## Reaching a wanted band gap in GaIn3O6 (R3) by adjusting the biaxial strain in the (0001) plane

The question for GaIn3O6 (R3) is this: at which biaxial strain in the (0001) plane does its band gap come to 1.10 eV, within 0.02 eV? Calculations with PBEsol in Quantum ESPRESSO will tell us. In answering this, we are restricted to the settings at which a run can be made, namely -1, 0, +1 and +2 %.

At 0 %, the first calculation gives a value of 1.33 eV.
This is too high, and a single run does not tell us which way to move, so we make a second run at +1 %. It gives 1.22 eV.
The straight line through the two most recent runs crosses the target at about +2.1 %. Taking the closest available setting, +2 %, we find 1.09 eV.
That falls within the tolerance, so no further runs are needed, and the search is complete after three runs.

The table below collects all of the runs just described, listed in the order in which they were carried out.

<table>
<tr><th>strain (%)</th><th>band gap (eV)</th></tr>
<tr><td>0</td><td>1.33</td></tr>
<tr><td>1</td><td>1.22</td></tr>
<tr><td>2</td><td>1.09</td></tr>
</table>